## Zn2SeS (P3m1): finding the right pressure for a target lattice parameter a

At which pressure does the lattice parameter a of Zn2SeS (P3m1) come to 3.857 Å, give or take 0.002 Å? We answer this with PBE+D3 runs in Quantum ESPRESSO. The available settings are limited to 0, 0.5, 1, 1.5 and 2 GPa, and the answer must be sought among these.

First run at 1.5 GPa: 3.865 Å.

2 GPa is the next setting to try, since the current value is too high and pressure usually shortens the lattice parameters. It comes out at 3.857 Å. That is within the tolerance, so the search stops here after two runs.